**Share of Ti replaced by Hf needed for the target density of TiO2 (P4_2/mnm)**

This report tracks a search for the share of Ti replaced by Hf that brings the density of TiO2 (P4_2/mnm) to 7.1 g/cm³ within 0.3 g/cm³, using PBEsol in VASP 6.6.1. Runs are possible only at 0, 25, 50, 75 and 100 %.

Starting at 25 % gives 5.7 g/cm³.

The value is too low, but a single run cannot tell which way to move. At 0 % we get 4.3 g/cm³.

The last two runs, joined by a straight line, point to about 50 %. The nearest setting available is 50 %, which gives 7.1 g/cm³.

The result meets the target of 7.1 g/cm³ within tolerance, and the search is complete.

Runs to date, in order of execution:

<table>
<tr><th>share replaced (%)</th><th>density (g/cm³)</th></tr>
<tr><td>25</td><td>5.7</td></tr>
<tr><td>0</td><td>4.3</td></tr>
<tr><td>50</td><td>7.1</td></tr>
</table>